We searched for the strain along [010] under uniaxial stress that brought the mean nearest-neighbour distance of VPt (Pmma) to 2.6426 Å, within 0.0020 Å, using MACE-MPA-0 calculations performed with MACE. The grid of settings comprised -1.6, -0.8, 0, +0.8 and +1.6 % only.

At 0 %, the initial calculation yielded 2.6865 Å. The run so far had given a value that was too high. The next setting, -1.6 %, was taken on the side indicated because stretching a crystal usually moves its atoms apart. It yielded 2.6436 Å. With this result inside the tolerance, the search ended.